For NbSiC2 (P3m1), we search for the biaxial strain in the (0001) plane that brings the mean nearest-neighbour distance to 1.966 Å, allowing a deviation of 0.001 Å. All runs use PET-MAD-S 1.6 in UPET 0.3.1. Only the following settings are available for runs: -1, 0, +1 and +2 %.

At 0 %, the starting point, the result is 1.962 Å. The value so far is too low. Since stretching a crystal usually moves its atoms apart, the next setting should be +1 %. The run at +1 % gives 1.965 Å. We have reached the target of 1.966 Å within the tolerance, which ends the search.